For AlAs (rock salt), we seek the share of As replaced by P giving a bulk modulus of 91.23 GPa, with a tolerance of 1.00 GPa, from PBE calculations carried out in GPAW. Calculations are available only at 0, 25, 50, 75 and 100 %.

The first run, at 25 %, gives 85.59 GPa. With the value too low and only one point available, the direction is unclear. A second run at 75 % gives 96.28 GPa.

From the last two runs, a linear estimate puts the target at about 51 %. The closest available setting is 50 %, which gives 90.58 GPa. This result lies within the tolerance, which ends the search after three runs.